## Finding the strain along [010] under uniaxial stress that gives Cs2LiVS4 (Fddd) a chosen effective hole mass

Which strain along [010] under uniaxial stress gives Cs2LiVS4 (Fddd) an effective hole mass of 2.71 mₑ, within 0.01 mₑ? To find out, we calculate the effective hole mass with GLLB-SC in GPAW at several settings. The crystal structures used here had been relaxed beforehand with PBEsol. The choice is restricted to -1.2, 0, +1.2 and +2.4 %, since these are the only settings at which a run can be made.

The search opens with a run at -1.2 %, which gives 2.53 mₑ. An extreme setting was used first, and it produced a value below what we want. The search can only go one way from there. The next run, with +1.2 %, gives 2.65 mₑ. A straight line through the last two runs reaches the target at about +2.4 %. The nearest setting available is +2.4 %, which gives 2.71 mₑ. The search is finished, since this value is close enough to 2.71 mₑ. It took three runs.

The table below lists all runs described above, in the order in which they were carried out.

```
strain (%)  hole mass (mₑ)
-1.2                  2.53
1.2                   2.65
2.4                   2.71
```